A target maximum zone-centre phonon frequency without LO shift among crystals that contain hafnium

We look for a crystal among 14 crystals that contain hafnium whose maximum zone-centre phonon frequency without LO shift is 310 cm⁻¹, to within 20 cm⁻¹. Each candidate is calculated in turn, using MACE-MPA-0 in MACE 0.3.16. For each candidate, the mean nearest-neighbour distance is already available from earlier calculations. These values are collected in the following table.

```
candidate              mean nearest-neighbour distance (Å)
ZrHfO4 (I4_1md)                                     2.1004
HfTiO4 (Cmmm)                                       2.0031
HfTi2SiO8 (Pmm2)                                    1.8982
HfTiNbN3 (I4mm)                                     2.1566
HfGeO4 (Amm2)                                       1.8026
Ca2HfNbO6 (P4/mmm)                                  2.1934
Zr4HfN5 (I4/m)                                      2.2698
MgHfIn2O6 (P-6m2)                                   2.0596
Hf2TaN (Cmmm)                                       2.1812
ZrHfNiP (Pm)                                        2.4945
Zr2HfSiO8 (R-3m)                                    2.0671
Hf2Ta3N5 (R-3m)                                     2.2221
HfNiSi (half-Heusler)                               2.4970
Ba3HfSnO7 (I4mm)                                    2.2626
```

The choice of candidates follows a trend seen in earlier results for crystals that contain hafnium. In these, a larger mean nearest-neighbour distance usually comes with a lower maximum zone-centre phonon frequency without LO shift.

The first candidate is Ca2HfNbO6. Its maximum zone-centre phonon frequency without LO shift comes out as 737 cm⁻¹. Too high, so we move to a larger mean nearest-neighbour distance. The candidate is HfNiSi, at 2.4970 Å. The calculation yields 295 cm⁻¹. This is the crystal that was looked for. No further candidates need to be checked.